We want to know the pressure for which the lattice parameter c of CdPbAs2 (P-4m2) comes to 6.15 Å within 0.02 Å. Calculations with PBE, carried out in VASP, will tell us. For this task, the runs have been set up at 0, 2, 4 and 8 GPa and at no other settings.

As a starting point we take 0 GPa, and the result is 6.25 Å.

Since the value is too high and pressure usually shortens the lattice parameters, there is no need to test settings on the other side. The next run, at 2 GPa, produces 6.15 Å.

Since the value now falls within the tolerance, no further runs are needed, and the search finishes after two runs.